Which of the crystals that contain strontium has the formation energy we want

Here we have 12 crystals that contain strontium, and we want the one whose formation energy is -1.435 eV/atom, within 0.100 eV/atom. We'll compute formation energy candidate by candidate with PBE in VASP 6.6.1.

From earlier calculations we already know the mean nearest-neighbour distance for every candidate. The table lists them.

```
candidate            mean nearest-neighbour distance (Å)
SrHfSb6 (Cm)                                      2.9814
Ba2SrZr2SnO9 (P3m1)                               2.2615
SrZnPt (Ima2)                                     2.7603
BaSr2Sn3O9 (P-3m1)                                2.2264
Sr2TiPbO6 (Fm-3m)                                 2.1675
SrAl2SnO6 (R32)                                   1.9826
SrMgHfTiO6 (Pmmm)                                 2.1372
Sr4H4Br3Cl (I4mm)                                 2.7362
BaSrHfTiO6 (F-43m)                                2.1792
Sr2BiH (P4/mmm)                                   2.8707
SrCaCd2 (Heusler)                                 3.4306
Ba3SrBi2 (Immm)                                   3.6238
```

Here's a helpful pattern: among crystals that contain strontium, the mean nearest-neighbour distance and the formation energy tend to rise together. A larger mean nearest-neighbour distance mostly means a higher formation energy.

Our first calculation is for Sr2TiPbO6, and it gives -2.371 eV/atom. This is too low. A crystal with a larger mean nearest-neighbour distance is next. This is SrZnPt, with a mean nearest-neighbour distance of 2.7603 Å. It gives -0.570 eV/atom. The value being too high, the search turns to Ba2SrZr2SnO9, which has a smaller mean nearest-neighbour distance (2.2615 Å). Its calculated value is -2.934 eV/atom. The linear estimate from the last two results says mean nearest-neighbour distance should be about 2.5778 Å. We take Sr4H4Br3Cl, with 2.7362 Å, the closest left, and get -1.467 eV/atom. So the search stops here: this crystal is the one, found after four runs.